Using PET-OMAD-S in UPET 0.3.1, runs at several settings of the biaxial strain in the (001) plane are made until the mean nearest-neighbour distance of AlAgTeSe (Cc) lies within 0.0008 Å of 2.5078 Å. The available settings are limited to -3.6, -2.4, -1.2 and 0 %.

A first calculation at 0 % gives 2.5132 Å.
It is known that stretching a crystal usually moves its atoms apart. With the value so far too high, the search moves to -2.4 %, which yields 2.5024 Å.
From a linear estimate through the last two points, the target lies at about -1.2 %. The run at the nearest available setting, -1.2 %, gives 2.5078 Å.
With this result inside the tolerance, the search is complete after three runs.